Finding the biaxial strain in the (010) plane that gives TaNb5C2N4 (C2/m) its target in-plane stress

This memo tracks a search: for TaNb5C2N4 (C2/m), what biaxial strain in the (010) plane brings the in-plane stress to 4.26 GPa within 0.80 GPa? Each run uses PET-OMAD-S in UPET. Keep in mind that the calculations can only be done at -1.6, -0.8, +0.8 and +1.6 %.

First up is -0.8 %, giving -3.97 GPa. So far the result is too low. We know that more stretching needs more tensile stress, so that points to +0.8 % as the next setting. It gives 3.98 GPa. That result is within the tolerance, which wraps up the search after two runs.